The task is to find, among 12 crystals that contain indium, one with a bulk modulus of 153 GPa, within 6 GPa. Candidates are calculated one by one with PET-MAD-S 1.6 in UPET 0.3.1. Earlier calculations give the formation energy of each candidate:

```
candidate,structure,formation energy (eV/atom)
Sc3Ga4InN8,P1,-1.012
GaInSbAs,Pmm2,-0.281
GaIn6Te6Se,R3m,-0.395
LiY2Zn8In,Pmmm,-0.347
GaIn2Sb3,P3m1,-0.219
InRh,CsCl type,-0.524
YSc2InN4,Pmm2,-1.565
MgIn2SnAs4,P1,-0.385
GaInBiSb,R3m,-0.110
InCuAg5Sn,Pm,0.025
ScAl2InN4,P2/m,-1.182
GaIn4As2P3,R3m,-0.364
```

Earlier data on crystals that contain indium help here. Those with a higher formation energy tend to have a lower bulk modulus. So the formation energy points to the next candidate. First candidate: InRh, giving 141 GPa. The last result is too low. So a crystal with a lower formation energy is next: Sc3Ga4InN8, with −1.012 eV/atom. It gives 156 GPa. The tolerance is met, so this is the crystal we wanted.